We want to find, among 10 films that contain titanium, one whose density of states near the Fermi level is 0.367 states/eV per atom to within 0.020 states/eV per atom. Each candidate is calculated in turn with r2SCAN in the unnamed code. For each candidate, the mean nearest-neighbour distance is known from earlier work, and the table below summarises it.

```
candidate           crystal structure                    film  mean nearest-neighbour distance (Å)
Ti4AlRu5(101)                  P4/mmm                  11.9 Å                               2.5191
Ti5AlSb2(101)                  I4/mcm                  11.5 Å                               2.7147
TiAlRu2(110)                   P4/mmm                   6.4 Å                               2.5610
TiSiGe(001)                      P2/c                   6.0 Å                               2.4944
Ti3Mo3As2N4(10-10)                  –  7 Å, As at the surface                               2.1711
TiNbAlC(11-20)                  P-6m2                   4.6 Å                               2.2255
Ti3Ta2NbC3(11-20)                   –  9 Å, Nb at the surface                               2.0821
TiAlAg2(110)                   P4/mmm                   4.2 Å                               2.6705
TiGe2(100)                       Fddd                   6.2 Å                               2.5386
HfTi4N4(001)                     I4/m                   6.3 Å                               2.0566
```

For films that contain titanium, earlier results suggest that the mean nearest-neighbour distance and the density of states near the Fermi level mostly rise together, so those with a larger mean nearest-neighbour distance tend to have a higher density of states near the Fermi level. This guides the choice.

For Ti3Mo3As2N4(10-10), the first candidate, the calculation yields 0.601 states/eV per atom. Because the result is too high, we choose HfTi4N4(001) next, whose mean nearest-neighbour distance of 2.0566 Å is smaller. Its value is 0.364 states/eV per atom. Since the result agrees with the target value, 0.367 states/eV per atom, within the tolerance, this is the crystal we wanted.